Picking one of the crystals that contain indium by its effective electron mass

The question was which of 13 crystals that contain indium had an effective electron mass of 0.08 mₑ, within 0.02 mₑ. We calculated the effective electron mass one candidate at a time, with LDA in CP2K. The band gap of every candidate was already known from earlier calculations. Here they are.

\begin{tabular}{lrr}
\hline
candidate & structure & band gap (eV) \\
\hline
Al2Ga5InAs8 & Cm & 0.594 \\
Al2GaIn2N5 & Cm & 1.331 \\
ScInO3 & P3m1 & 2.230 \\
Al2GaIn3P6 & P3m1 & 0.752 \\
AlInCu2O4 & R-3m & 0.629 \\
Y2ScInN4 & C2/m & 0.826 \\
Sc2Al2InN5 & C2/m & 1.079 \\
AlGa2In2P5 & R3m & 0.816 \\
Y2GaInN4 & Pm & 0.677 \\
Sc2AlIn2N5 & Imm2 & 1.389 \\
Ga2In2AsP3 & Amm2 & 0.513 \\
ScInN2 & Pmc2\_1 & 1.817 \\
In4Se3S & Cm & 0.329 \\
\hline
\end{tabular}

Earlier results for crystals that contain indium showed a pattern. Those with a larger band gap mostly had a larger effective electron mass. This guided the choice.

Y2ScInN4 was calculated first. The effective electron mass was 0.37 mₑ.

The result was above the target. We chose In4Se3S, whose band gap was smaller at 0.329 eV. It gave 0.07 mₑ.

This was the crystal we were looking for. The search stopped.